Among 11 crystals that contain phosphorus, one with a volume per atom of 28.8 Å³ is sought. The tolerance is 0.6 Å³. Candidates are calculated one after another with PBEsol in VASP.

The candidates and their known mean atomic mass are listed below.

| candidate | structure | mean atomic mass (u) |
|---|---|---|
| Al3InSbAsP2 | Pm | 56.8 |
| Ni3Mo2P | P6_3/mmc | 66.5 |
| Al2GaInAsP3 | Pm | 50.8 |
| BaSr3Mg2P3Cl3 | Cm | 54.0 |
| Zr7P4O8 | P-1 | 46.9 |
| GaInSbP | I2_12_12_1 | 84.3 |
| Pr3BePS4 | P-43m | 65.7 |
| ScNiP | half-Heusler | 44.9 |
| AlGaIn2P4 | P-42m | 56.3 |
| Ga4Sb2AsP | R3m | 78.5 |
| In5Sb2P3 | I-4m2 | 91.1 |

The choice of candidates is guided by earlier results. For crystals that contain phosphorus, those with a higher mean atomic mass mostly have a larger volume per atom. Candidate 1 is Zr7P4O8, with a volume per atom of 15.8 Å³. This is below the target. The next crystal is GaInSbP, whose mean atomic mass of 84.3 u is higher. It gives 26.6 Å³. The result is too low. So the search turns to a higher mean atomic mass. The choice is In5Sb2P3, at 91.1 u. Its result is 28.9 Å³. The result matches the target of 28.8 Å³ within the tolerance. The search ends with this crystal.